### Biaxial strain in the (0001) plane required for a target volume per atom in CoRu6Mo3 (P3m1)

The question considered is which biaxial strain in the (0001) plane brings the volume per atom of CoRu6Mo3 (P3m1) to 14.005 Å³, with a tolerance of 0.020 Å³. It is answered by PET-OMat-S calculations in UPET. The search is restricted to the computed settings, namely -2.25, -1.5, -0.75 and 0 %.

At 0 %, the initial calculation yields 14.158 Å³. As stretching a crystal usually gives it more volume, and the value obtained so far was too high, the search continued with −0.75 %. The result was 14.017 Å³. With this result the target of 14.005 Å³ is met within the tolerance, and the search ends.